Screening of films with (110) faces that contain sulfur for a target electron affinity

Which of 13 films with (110) faces that contain sulfur has an electron affinity of 4.85 eV, within 0.10 eV? Candidates were calculated one at a time using PBEsol in GPAW 26.7.0. Earlier calculations had given the following values of band gap for the candidates.

| candidate | crystal structure | film | band gap (eV) |
|---|---|---|---|
| Cd5Se2S3(110) | – | 10 Å, Se at the surface | 1.34 |
| CdS(110) | zinc blende | 18.6 Å | 1.29 |
| KHS(110) | P2_1/m | 9.5 Å | 3.20 |
| BaS(110) | rock salt | 11.2 Å | 1.54 |
| SnS2(110) | I-42d | 8.1 Å | 1.59 |
| Hg5Se2S3(110) | – | 10 Å, Se at the surface | 0.45 |
| Ga2GeS(110) | I-42d | 15.8 Å | 0.87 |
| Mg5Zn5Te6S4(110) | – | 11 Å, S at the surface | 1.51 |
| Hg2SeS(110) | – | 9 Å, S at the surface | 0.58 |
| Zn2SO(110) | P4/mmm | 4.7 Å | 1.36 |
| AlAgS2(110) | I-42d | 4.0 Å | 2.66 |
| Cd2SeS(110) | – | 9 Å, S at the surface | 1.37 |
| Ga2Cu2Te3S(110) | – | 8 Å, S at the surface | 0.98 |

The candidates were ordered using a trend found in earlier results for films with (110) faces that contain sulfur: those with a larger band gap mostly had a smaller electron affinity. A first calculation for BaS(110) returned 2.20 eV. Too low. The next candidate, Hg5Se2S3(110), had a smaller band gap (0.45 eV) and gave 4.82 eV. This crystal satisfied the criterion, and the search was closed.